Which of 8 crystals of space group Pm has a mean nearest-neighbour distance of 2.55 Å, within 0.02 Å? I worked through them one at a time with PBE+D3(BJ) calculations in VASP.

The mean atomic mass is already known for every candidate, as listed below.

| candidate | mean atomic mass (u) |
|---|---|
| W3MoTe2Se6 | 114.71 |
| ScBiSb2Te6 | 126.31 |
| Sn4Te2SeS5 | 80.78 |
| GaSb3Te4Se2 | 110.33 |
| Sc2SbAsTe2Se4 | 85.77 |
| YTaSe2S4 | 69.50 |
| Mo4Te3S5 | 77.24 |
| Al3B5N8 | 15.44 |

For crystals of space group Pm, earlier results show that those with a higher mean atomic mass mostly have a larger mean nearest-neighbour distance, so I used that to guide the choice.

First I calculated Sn4Te2SeS5 and got 2.67 Å. Since the value is too high, the next choice is YTaSe2S4, whose mean atomic mass is lower at 69.50 u. The result is 2.38 Å. Fitting a straight line to the last two results, the target should be at a mean atomic mass of roughly 76.11 u. The closest remaining candidate is Mo4Te3S5 (77.24 u), which gives 2.48 Å. Short answer: I didn't find one. Based on the results so far and the rule behind the search, the crystal should have a mean atomic mass between 77.24 u and 80.78 u, and I have no untried candidate in that range. For reference, the closest was Mo4Te3S5 with 2.48 Å.